# Finding a crystal with a given volume per atom among crystals that contain tin

Among 9 crystals that contain tin, we look for one with a volume per atom of 19.168 Å³ ± 0.400 Å³. Candidates are calculated one by one with MACE-MPA-0 in MACE. The mean atomic mass of each candidate is known in advance and given below.

| candidate | structure | mean atomic mass (u) |
|---|---|---|
| SiGe2SnO8 | Imm2 | 35.00 |
| SrTi2SnO6 | Fm-3m | 39.81 |
| NiAuPdSn | P3m1 | 120.20 |
| BaSrZrSnO6 | I-4 | 53.09 |
| Sn3CO8 | P3m1 | 41.34 |
| Hf4AlNi4Sn | P4/m | 109.44 |
| SnSiO4 | I4_1/a | 35.13 |
| Si2SnPbC2 | Imm2 | 67.68 |
| NiPdSn | I4/mmm | 94.61 |

The choice follows a trend from earlier results for crystals that contain tin: where the mean atomic mass is higher, the volume per atom is mostly larger as well.

1. SiGe2SnO8 is calculated first and gives 9.962 Å³.
2. The value is too low. Moving to a higher mean atomic mass, we take Hf4AlNi4Sn, whose mean atomic mass is 109.44 u, and obtain 16.495 Å³.
3. To raise the value, the next choice has a higher mean atomic mass: NiAuPdSn, with 120.20 u, giving 18.961 Å³.

This crystal is the one that was looked for, so the search ends after three runs.